Searching crystals that contain oxygen for a given minimum direct gap

Here the search is over 12 crystals that contain oxygen for a minimum direct gap of 6.4 eV, allowing 0.2 eV. The calculations are done one at a time with r2SCAN+D3(BJ) in VASP. The atomic positions and cell shapes were taken from a prior PBEsol relaxation. Each candidate's mean atomic mass is known beforehand and shown below.

```
candidate,mean atomic mass (u)
NaInO2 (R-3m),42
SiO2 (P6_422),20
MgSiO3 (C2/m),20
AlInCu2O4 (C2/m),42
SrCaSn2O6 (Fm-3m),46
GeO2 (P2_13),35
GaIn3Cu4O8 (P2/m),50
SnO2 (Fddd),50
ZnN2O6 (Pa-3),21
Zn3CdO4 (P3m1),47
SiO2 (rutile),20
GaInO3 (P6_3/mmc),47
```

For crystals that contain oxygen, earlier results show that those with a higher mean atomic mass mostly have a smaller minimum direct gap. That helps decide which candidate to try next.

First up is NaInO2, and its minimum direct gap is 1.4 eV.

That is too low, so the next candidate should have a lower mean atomic mass: SiO2 (P6_422), with 20 u. It gives 6.3 eV.

With this result the crystal counts as a match for 6.4 eV, and no further candidates need to be checked.